## Search over strain along [001] under uniaxial stress for a target density in Cd3HgSeS3 (Pm)

We have been determining, by calculation with Stillinger-Weber in LAMMPS, which strain along [001] under uniaxial stress gives Cd3HgSeS3 (Pm) a density of 5.735 g/cm³ to within 0.006 g/cm³. Our runs are restricted to -1.5, 0, +1.5 and +3 %, which means any answer must come from among these points.

Our starting point was 0 %, where the calculation gave 5.777 g/cm³. Since stretching a crystal usually lowers its density, and the value found so far was too high, the search shifted to +3 %, where the result was 5.691 g/cm³.

A linear estimate from the latest two points places the target at roughly +1.5 %, and the run at the nearest setting, +1.5 %, returned 5.733 g/cm³. That is close enough to the target of 5.735 g/cm³, and no further runs were needed.